## Finding the strain along [001] under uniaxial stress that gives FeCoNi2 (Pmm2) a chosen uniaxial stress

Which strain along [001] under uniaxial stress gives FeCoNi2 (Pmm2) a uniaxial stress of -1.9 GPa, within 0.2 GPa? To find out, we calculate the uniaxial stress with MEAM in LAMMPS at several settings. The choice is restricted to -1, -0.5, +0.5 and +1 %, since these are the only settings at which a run can be made.

We begin at -0.5 % and obtain -1.0 GPa. So far the value is too high. Physics gives a clear hint here: more stretching needs more tensile stress. Following that hint, we move to -1 % and obtain -2.0 GPa. That is close enough to the target of -1.9 GPa, so we stop. Between the runs, interpolation gives about -0.950 % as the setting for exactly -1.9 GPa.